We want to find the biaxial strain in the (0001) plane at which Li2Ta3NbAg2O12 (R3) has a strain normal to the plane of 1.175 %, give or take 0.100 %. To get there, we run PET-OMat-S in UPET. The runs are limited to -1.6, -0.8, +0.8 and +1.6 %, with nothing in between.

Starting at +0.8 %, we get −0.543 %.

We know that a crystal that is stretched in a plane usually gets thinner across it. With the current value too low, the sensible next step is −0.8 %, and that gives 0.590 %.

A linear estimate based on the last two runs says about −1.63 %. The nearest setting we have is −1.6 %, giving 1.204 %.

We can stop here. At −1.6 % the value is 1.204 %, which meets the target of 1.175 %, after three runs.